This record follows a search for the strain along [010] under uniaxial stress that brings the volume per atom of Zr2TiN3 (C2/m) to 11.253 Å³, within 0.009 Å³. All runs used PET-MAD-S 1.6 in UPET. Calculations are available only at the following settings: -2.4, -1.6, -0.8 and 0 %.

At 0 %, the first run gives 11.315 Å³. The value so far is too high. Since stretching a crystal usually gives it more volume, the next run moves to -0.8 %, which gives 11.269 Å³. The step helped but did not reach the target, so we continue in the same direction to -1.6 %. The result is 11.225 Å³. Neither -1.6 % nor -0.8 %, which are adjacent settings, gives a result within the tolerance, although 11.253 Å³ falls between their results. Of the two, -0.8 % is closer, with 11.269 Å³. A linear estimate places the crossing at about -1.09 %.